We seek, among 12 sheets that contain oxygen, a crystal whose electron affinity equals 5.49 eV to within 0.20 eV, calculating the electron affinity of each candidate in turn with SIESTA 5.4.2 using vdW-DF-C09.

Earlier calculations provide the band gap for every candidate, as summarised below.

| candidate | form | band gap (eV) |
|---|---|---|
| ZnMoO4 | 2 layers | 2.6 |
| PtO2 | parallel, O over a deeper O | 1.5 |
| CrClO | single layer | 0.6 |
| Na2SnH6O6 | single layer | 4.0 |
| MoO3 | single layer | 1.4 |
| SnO | single layer | 3.0 |
| PbO | 4 layers | 1.3 |
| IO3 | single layer | 1.3 |
| YIO | single layer | 3.5 |
| MgPb3O4 | 2 layers | 2.4 |
| BrO3 | single layer | 0.8 |
| MoSnO5 | 2 layers | 2.1 |

The choice of candidates was guided by earlier results for sheets that contain oxygen, in which a larger band gap is mostly accompanied by a smaller electron affinity. The search starts with BrO3, for which the calculation gives 7.33 eV. As the result exceeds the target, the search turns to a crystal with a larger band gap, namely PtO2 (1.5 eV), and obtains 5.62 eV. As this result meets the target within the tolerance, this crystal is the one being looked for, and the search was complete after two runs.